# Choosing the strain along [11-20] under uniaxial stress that gives Mg2Cd4Te3Se3 (P3m1) a wanted minimum direct gap

The question is at which strain along [11-20] under uniaxial stress the minimum direct gap of Mg2Cd4Te3Se3 (P3m1) reaches 0.39 eV, within 0.01 eV. Calculations with PBEsol in GPAW 26.7.0 answer it. Calculations are available only at -2.4, -1.6, -0.8 and 0 %.

At 0 %, the first run gives 0.42 eV. With the starting setting at the edge of what is available and its result above the target, the search can only proceed in one direction. It moves to −0.8 %, where the calculation returns 0.39 eV. This value is close enough to 0.39 eV. The search ends after two runs.